Calculations with PBEsol in Quantum ESPRESSO, done one candidate at a time, were used to find which of 12 point defects in crystals that contain tellurium has a defect formation energy of 0.52 eV, within 0.10 eV. The table lists the maximum shift of a host atom for each candidate, from previous calculations.

| candidate | crystal structure | defect | max. shift of a host atom (Å) |
|---|---|---|---|
| K2Ag2TeSe | P4mm | K vacancy (next to 4 Ag, 4 Se and 1 Te), cell of 23 atoms | 0.18 |
| MgCdTe2 | R3m | Cd-on-Te antisite (next to 1 Cd and 3 Mg), −2% biaxial strain in the (0001) plane, cell of 28 atoms | 0.41 |
| MgMnTe2 | P3m1 | Mn-on-Mg antisite (site 3 of 3), cell of 36 atoms | 0.08 |
| Sc2GeTe3Se | – | Se vacancy, sheet, cell of 27 atoms | 0.29 |
| Sn2PbTe2Se | P3m1 | Pb-on-Sn antisite (next to 6 Te), cell of 24 atoms | 0.06 |
| Pb3TeSe2 | P2/m | Se vacancy (site 3 of 3), cell of 23 atoms | 0.13 |
| Hg6Te5S | P3m1 | Te-on-Hg antisite (site 3 of 6), cell of 36 atoms | 0.25 |
| InTe | rock salt | Te-on-In antisite, cell of 32 atoms | 0.09 |
| CdHg2Te3 | P3m1 | Cd-on-Te antisite (next to 4 Hg), cell of 24 atoms | 0.39 |
| ZnCd2Te3 | I-4m2 | Te-on-Zn antisite, cell of 30 atoms | 0.50 |
| KInTe2 | I4/mcm | In vacancy, cell of 31 atoms | 0.47 |
| Zn6Te5Se | P31m | Te vacancy (site 1 of 2), cell of 35 atoms | 0.75 |

Earlier results for point defects in crystals that contain tellurium show that those with a larger maximum shift of a host atom mostly have a higher defect formation energy. That guides the choice here.

1. The In vacancy in KInTe2 first: 3.45 eV.
2. Above target, so the next candidate has a smaller maximum shift of a host atom: the Pb-on-Sn antisite in Sn2PbTe2Se at 0.06 Å. It gives -0.12 eV.
3. A linear estimate through the last two runs gives about 0.13 Å in maximum shift of a host atom. The closest candidate not yet run is the Se vacancy in Pb3TeSe2, at 0.13 Å. It gives 2.09 eV.
4. A straight line through the last two results puts the target at a maximum shift of a host atom of about 0.08 Å. The closest remaining candidate is the Mn-on-Mg antisite in MgMnTe2 (0.08 Å), which gives 1.87 eV.

Result after four runs: no hit. Based on the values so far and the search rule, the crystal being sought should have a maximum shift of a host atom between 0.06 Å and 0.08 Å, but none of the untried candidates falls in that range. Closest was the Pb-on-Sn antisite in Sn2PbTe2Se at -0.12 eV.